Finding the pressure that gives W2Te3Se (P3m1) the wanted band gap

The question is simple to state: what pressure gives W2Te3Se (P3m1) a band gap of 0.543 eV, to within 0.020 eV? Calculations with PBE+D3(BJ)-ATM in the unnamed code provide the answer. The settings at which I am able to carry out runs are 0, 2, 4 and 6 GPa.

The first run, at 6 GPa, gives 0.365 eV.

My first run used a setting at the end of the range, and its value came out too low. Only settings on one side remain, so I try 4 GPa next, which gives 0.447 eV.

A straight line through the last two runs reaches the target at about 1.7 GPa. The nearest setting available is 2 GPa, which gives 0.544 eV.

This is within the tolerance, so the search ends here.